The task is to find the pressure at which GdN (rock salt) has a volume per atom of 14.59 Å³, within 0.06 Å³. Calculations with r2SCAN in VASP provide the answer. For this task, you pick your runs from 0, 4, 8 and 12 GPa and from nothing else.

At 0 GPa, the first calculation yields 15.38 Å³. So far the result is too high. We know that pressure lowers the volume per atom. This tells us which side to search, and the next run uses 8 GPa, which gives 14.69 Å³.

The result approaches the target without reaching it, so 12 GPa comes next and gives 14.40 Å³. The target of 14.59 Å³ lies between the results for 8 GPa and 12 GPa, which are neighbours among the available settings. Neither result falls within the tolerance, so the search ends without a match. The closest is 8 GPa with 14.69 Å³, and linear interpolation puts the target at about 9.4 GPa.